Finding the biaxial strain in the (0001) plane that gives MgO (wurtzite) a chosen birefringence

What biaxial strain in the (0001) plane brings the birefringence of MgO (wurtzite) to 0.0285? We accept anything within 0.0007 and find it with PBE calculations in Quantum ESPRESSO 7.5. Keep in mind that runs are possible only at 0, +0.75, +1.5 and +2.25 %, and at no other setting.

First we try 0 %. The result is 0.0258. Since the first run sat at one end of the range and its value was already too low, there is only one direction left to go. So we move to +1.5 %, which gives 0.0343.

From the last two runs, a linear estimate says about +0.48 %. We go to +0.75 %, as close as we can get, and the result is 0.0286. Close enough, so no further runs are needed.